## Finding the biaxial strain in the (001) plane at which In5As4P (I-4) reaches a target mean nearest-neighbour distance

The task is to bring the mean nearest-neighbour distance of In5As4P (I-4) to 2.6365 Å, within 0.0010 Å, by changing the biaxial strain in the (001) plane. Each run is a SevenNet-0 calculation in SevenNet 0.13.0. The available settings are -2, -1, 0, +1 and +2 %. Runs at any other setting are not possible.

The first setting is 0 %. It gives 2.6290 Å.

From physics we know that stretching a crystal usually moves its atoms apart. The current value is too low, so we move to +2 %. The result is 2.6438 Å.

A straight line through the last two runs reaches the target at about +1.0 %. The nearest available setting is +1 %. It gives 2.6364 Å.

This is close enough to 2.6365 Å. The search ends after three runs.

The table below lists all runs in the order they were made.

<table>
<tr><th>strain (%)</th><th>mean nearest-neighbour distance (Å)</th></tr>
<tr><td>0</td><td>2.6290</td></tr>
<tr><td>2</td><td>2.6438</td></tr>
<tr><td>1</td><td>2.6364</td></tr>
</table>